Here we search for the pressure that brings the volume per atom of Ni3Pd (Fm-3m) to 11.88 Å³ within 0.03 Å³, using MEAM in LAMMPS 22 Jul 2025. The available settings are 0, 3, 6 and 12 GPa, and no others can be used for a run.

At 0 GPa, the starting point, the result is 12.06 Å³. At this point the value is too high. Recall that pressure lowers the volume per atom. Following this, we move to 3 GPa, which gives 11.87 Å³. That is close enough. The setting we were looking for is 3 GPa, with 11.87 Å³, found in two runs.